The goal is a density of 10.51 g/cm³, within 0.20 g/cm³, and the candidates are 11 crystals of space group Pmmm that contain oxygen. Calculations with PET-OMat-S in UPET are done for one candidate at a time. Each candidate's mean atomic mass is already available and is shown in the table below.

<table>
<tr><th>candidate</th><th>mean atomic mass (u)</th></tr>
<tr><td>SrCaTiMnO6</td><td>32.65</td></tr>
<tr><td>HfNbVIrO8</td><td>53.55</td></tr>
<tr><td>Ba2YCu3O7</td><td>51.25</td></tr>
<tr><td>Hf4SiGeSn2O16</td><td>54.50</td></tr>
<tr><td>TiTaO4</td><td>48.80</td></tr>
<tr><td>TaIrO4</td><td>72.86</td></tr>
<tr><td>Hf3VO8</td><td>59.53</td></tr>
<tr><td>Ti2NbVO8</td><td>30.63</td></tr>
<tr><td>ZrHfGe2O8</td><td>45.25</td></tr>
<tr><td>TiTa2NbO8</td><td>52.56</td></tr>
<tr><td>Si2GeSnO8</td><td>31.29</td></tr>
</table>

Earlier results for crystals of space group Pmmm that contain oxygen show that those with a higher mean atomic mass mostly have a higher density. This guides the choice of candidates.

We start with HfNbVIrO8, which gives 7.55 g/cm³. That is too low. A candidate with a higher mean atomic mass is needed, so TaIrO4 (72.86 u) comes next and gives 10.48 g/cm³. With this result, the search for a crystal near 10.51 g/cm³ is complete.